This entry determines, by r2SCAN+D4 calculations in the unnamed plane-wave code, the pressure at which H2C4SN (P2_1/c) attains a band gap of 2.95 eV within 0.02 eV. I can only run calculations at the following settings: 0, 1.5, 3, 4.5 and 6 GPa.

I start at 0 GPa and obtain 3.10 eV.
I began at an extreme setting, and the value came out too high. That leaves the settings on a single side, and of these I take 3 GPa next. The result is 2.82 eV.
A linear estimate from the last two runs puts the target near 1.6 GPa. I run at 1.5 GPa, the closest available setting, and get 2.96 eV.
This is within the tolerance, so I stop here.